## Shear strain between [110] and [001] required for a target mean nearest-neighbour distance in NiPt3 (Cu3Au type)

Which shear strain between [110] and [001] brings the mean nearest-neighbour distance of NiPt3 (Cu3Au type) to 2.724 Å, within 0.003 Å? r2SCAN calculations in the unnamed plane-wave code are made at several settings to find out. The available settings are limited to 0, +2.25, +4.5 and +6.75 %.

The run at +6.75 % comes first and gives 2.659 Å. The starting setting lay at the limit of the range, and its value was below the target. All remaining candidates lay on one side of it. +4.5 % was tried next and gave 2.681 Å. A linear estimate from the last two results puts the target near +0.1 %. The closest setting is 0 %, which gives 2.724 Å. The target of 2.724 Å is met within the tolerance, and the search is complete.